We seek the pressure at which the lattice parameter a of Pt (fcc) reaches 3.917 Å within 0.004 Å, using calculations with PBEsol in the unnamed plane-wave code. Calculations are available only at 0, 5, 10 and 20 GPa.

At 10 GPa, the first run yields 3.876 Å. Because pressure usually shortens the lattice parameters, a value that is too low calls for 5 GPa. This gives 3.896 Å. From a straight line through the last two results, the target lies at about -0.2 GPa. We run at 0 GPa, the nearest setting available, and obtain 3.918 Å. This is within tolerance of the target, and the search ends.